Screening of crystals that contain antimony by density of states near the Fermi level

We search 16 crystals that contain antimony for a density of states near the Fermi level of 0.35 states/eV per atom, within 0.02 states/eV per atom, calculating one candidate at a time with r2SCAN+D3(BJ) in VASP. The crystal structures were relaxed beforehand with PBE+D3(BJ).

The mean atomic mass of each candidate is already known and is listed below.

<table>
<tr><th>candidate</th><th>mean atomic mass (u)</th></tr>
<tr><td>AuSbPI (Pmc2_1)</td><td>119.2</td></tr>
<tr><td>In2Sb2Te5Se (Cm)</td><td>119.0</td></tr>
<tr><td>SbP2 (P2_1/m)</td><td>61.2</td></tr>
<tr><td>Sb2Te3 (C2/c)</td><td>125.3</td></tr>
<tr><td>Sb2Te (P4/nmm)</td><td>123.7</td></tr>
<tr><td>Tl2BiSb (P4/mmm)</td><td>184.9</td></tr>
<tr><td>SnSb2P2I2 (R3m)</td><td>96.9</td></tr>
<tr><td>B4SbN3 (Pmm2)</td><td>25.9</td></tr>
<tr><td>GaSbTeSe2 (Cm)</td><td>95.4</td></tr>
<tr><td>GaB3SbN3 (Pmm2)</td><td>33.2</td></tr>
<tr><td>B3SbN4 (Pmm2)</td><td>26.3</td></tr>
<tr><td>GaBSbN (P-6m2)</td><td>54.1</td></tr>
<tr><td>In2BiSb (P4mm)</td><td>140.1</td></tr>
<tr><td>Al2B2SbN3 (P3m1)</td><td>29.9</td></tr>
<tr><td>InB3SbN3 (Pmm2)</td><td>38.9</td></tr>
<tr><td>B3SbN4 (Imm2)</td><td>26.3</td></tr>
</table>

For crystals that contain antimony, earlier results indicate that the density of states near the Fermi level is mostly higher where the mean atomic mass is higher. The choice of candidates follows this.

1. Starting with AuSbPI, the result is 0.48 states/eV per atom.
2. This is too high, so a crystal with a lower mean atomic mass is next: SbP2, with a mean atomic mass of 61.2 u. It gives 0.36 states/eV per atom.

The crystal matches the target value 0.35 states/eV per atom within the tolerance, which ends the search.